The question was at which biaxial strain in the (0001) plane the band gap of Ba2LaSbO6 (R-3) would reach 5.020 eV, within 0.008 eV. Calculations with rSCAN in VASP were used to answer it. Calculations could be performed at -1.5, -1, -0.5 and 0 %, and at these settings alone.

Starting at -0.5 %, the calculation gave 4.921 eV. The value was too low. Since one run alone did not indicate the direction, a second one followed at 0 %, giving 4.870 eV. A straight line through the last two runs reached the target at about -1.47 %. The nearest available setting was -1.5 %, which gave 5.022 eV. It fell within the tolerance, so the search stopped at this point.